This search goes through 17 films that contain titanium to find one with a surface energy of 2.348 J/m², within 0.100 J/m². Candidates are calculated one by one with PBE, using VASP 6.6.1. Each candidate's mean nearest-neighbour distance is known from earlier calculations. The values are:

```
candidate        crystal structure    film  mean nearest-neighbour distance (Å)
TiN(001)                 rock salt  17.0 Å                               2.0937
TiNbAl6(010)                  C2/m   7.7 Å                               2.6975
TiW2(100)                     Fmmm   6.3 Å                               2.6266
TiAl3Ni2(10-10)              P-3m1   7.2 Å                               2.4569
TiVW2N2(100)                  Imm2   4.2 Å                               2.0880
NaLaTi2O6(100)               I-42m  10.9 Å                               1.9876
Ti2NiPtSi2(010)             Pmc2_1  14.5 Å                               2.4317
TiSiO4(100)                   Cmmm   9.4 Å                               1.7912
TiPt(100)                     Pmma  11.6 Å                               2.6927
TiNbO4(010)                   Cmmm  13.6 Å                               1.9607
Ti2O3(0001)                   R-3c   7.0 Å                               1.9282
Ti2Ag(001)                  I4/mmm   6.0 Å                               2.8830
TiPtGe(110)           half-Heusler   8.5 Å                               2.5289
TiTa(110)                CsCl type   6.9 Å                               2.7402
TiTaRu2(110)               Heusler   6.6 Å                               2.6483
TiWC2(10-10)                  R-3m   4.4 Å                               1.9991
TiPdSi2(010)                P2_1/m   5.3 Å                               2.4451
```

Among films that contain titanium, a larger mean nearest-neighbour distance mostly goes with a higher surface energy, as earlier results show. We use this to choose among the candidates.

First, TiVW2N2(100) is calculated. The result is a surface energy of 1.822 J/m². This is too low, so the next candidate should have a larger mean nearest-neighbour distance. We take Ti2NiPtSi2(010), whose mean nearest-neighbour distance is 2.4317 Å. It gives 2.404 J/m². So the answer is Ti2NiPtSi2(010), with 2.404 J/m², found after two runs.